## Tuning GaInSbAs (Pmm2) to a wanted density by varying the biaxial strain in the (001) plane

The question is at which biaxial strain in the (001) plane the density of GaInSbAs (Pmm2) reaches 5.38 g/cm³, within 0.01 g/cm³. I answered it with PBE calculations in VASP. Only the following settings are available for the runs: -2.4, -1.2, 0, +1.2 and +2.4 %.

Starting at 0 %, the run gives 5.30 g/cm³.
At this point the result is too low. The physics helps here: stretching a crystal usually lowers its density. So -2.4 % is the sensible next step, and it returns 5.45 g/cm³.
Drawing a straight line through the last two points puts the target near -1.3 %. The closest setting I can use is -1.2 %, and it gives 5.37 g/cm³.
That is within the tolerance, so the search stops here.